We sought the biaxial strain in its plane at which the maximum zone-centre phonon frequency without LO shift of SnSe2 (single layer) reached 185.5 cm⁻¹ to within 0.5 cm⁻¹, using SevenNet-l3i5 calculations in SevenNet. The available runs covered -1.2, 0, +1.2 and +2.4 % and no other settings.

Starting at 0 %, we obtained 191.9 cm⁻¹. The result exceeded the target. To find the direction, a second run followed at +1.2 %, which gave 188.5 cm⁻¹. Following a straight line through the previous two runs to about +2.3 %, we ran at the nearest setting, +2.4 %, and obtained 185.4 cm⁻¹. This was within the tolerance, and the search ended after three runs.

The runs described above are summarised below in chronological order.

```
strain (%)	max. phonon at Γ, no LO shift (cm⁻¹)
0	191.9
1.2	188.5
2.4	185.4
```